The aim of this search is to identify, among 13 oxygen vacancies in crystals that contain oxygen, one whose defect formation energy equals 3.2 eV to within 0.1 eV. Each candidate was calculated individually with CP2K at the PBE level.

For reference, the values of maximum shift of a host atom obtained in earlier calculations are summarised below for all candidates.

```
candidate  crystal structure                                               defect  max. shift of a host atom (Å)
La2LuYO6                P3m1   O vacancy (next to 3 La and 1 Y), cell of 29 atoms                          0.096
TiO2                    Pnma            O vacancy (3-fold site), cell of 23 atoms                          0.327
Sc4SnO8                 C2/m  O vacancy (next to 1 Sc and 2 Sn), cell of 25 atoms                          0.331
ZrHfO4                    Pc            O vacancy (site 2 of 4), cell of 23 atoms                          0.095
Zr2HfTiO8                I-4            O vacancy (4-fold site), cell of 23 atoms                          0.220
GeSnO4                Pmn2_1           O vacancy (next to 3 Ge), cell of 23 atoms                          0.176
HfSiSn2O8               Cmm2            O vacancy (site 4 of 4), cell of 23 atoms                          0.618
HfTiPb2O6               P4mm           O vacancy (next to 2 Hf), cell of 29 atoms                          0.505
LiTi2BiO6               Pmm2           O vacancy (next to 2 Ti), cell of 29 atoms                          0.371
Cd2WMoO8                  P2            O vacancy (site 1 of 4), cell of 23 atoms                          0.862
HfSnO4                  Cmmm  O vacancy (next to 1 Hf and 2 Sn), cell of 23 atoms                          0.169
SrCaRu2O6               Amm2            O vacancy (site 4 of 4), cell of 29 atoms                          0.170
SiSn3O8                 Cmmm           O vacancy (next to 1 Si), cell of 23 atoms                          0.645
```

Earlier results for oxygen vacancies in crystals that contain oxygen show that those with a larger maximum shift of a host atom mostly have a lower defect formation energy, and this trend was used to guide the choice of candidates. We began with the O vacancy in HfTiPb2O6, obtaining a defect formation energy of 4.9 eV. This is too high, so a crystal with a larger maximum shift of a host atom was chosen next: the O vacancy in SiSn3O8, with a maximum shift of a host atom of 0.645 Å. It gives 3.2 eV. This crystal is therefore the one sought, and the search ends here.